Which shear strain between [0001] and [1-100] gives FeCoNi (P3m1) a mean nearest-neighbour distance of 2.4944 Å, within 0.0008 Å? Calculations with MEAM in LAMMPS 22 Jul 2025 will tell us. Our options for the calculation are 0, +1.2, +2.4 and +3.6 %. Any answer has to be one of these.

Our first run is at 0 %, and it returns 2.4967 Å.

Look at where we started: an end of the range, and the value was already too high. Only one direction is left, so we go to +1.2 %, which gives 2.4929 Å. No available setting works. The target of 2.4944 Å lies between the results for 0 % and +1.2 %, two neighbouring settings, yet both miss the tolerance. Of the two, +1.2 % is closest with 2.4929 Å. Drawing a line between them, we would hit the target near +0.7 %.